## Finding the biaxial strain in the (001) plane that gives W4Se7S (Pm) the wanted strain normal to the plane

Here the target is a strain normal to the plane of 0.365 % for W4Se7S (Pm), within 0.040 %, and the quantity we vary is the biaxial strain in the (001) plane. Calculations are done with PBE+D3(BJ) in VASP 6.6.1. Keep in mind that calculations are available only at -1, -0.5, +0.5 and +1 %, so the answer has to be one of these settings.

The calculation at +1 % comes out at −0.378 %. So far the result is too low. Recall that a crystal that is stretched in a plane usually gets thinner across it. Following that, we try −0.5 % next and obtain 0.195 %. Fitting a straight line to the last two results suggests −0.95 %. Rounding to the nearest available setting, we run −1 % and get 0.393 %. That is close enough to the target of 0.365 %, and the search ends after three runs.